Pressure required for a given minimum optical phonon frequency of NbB2 (P6/mmm)

Calculations with PET-OMAD-S in UPET determine which pressure brings the minimum optical phonon frequency of NbB2 (P6/mmm) to 407 cm⁻¹, within 1 cm⁻¹. The settings at which a run can be performed are 0, 2, 4, 6 and 8 GPa, and no intermediate values are available.

The first run, at 0 GPa, gives 403 cm⁻¹. The first run used the outermost setting and gave a value that is too low. Only settings on one side remain, so the next run uses 2 GPa. It gives 407 cm⁻¹. With this result inside the tolerance of the target, the search is complete.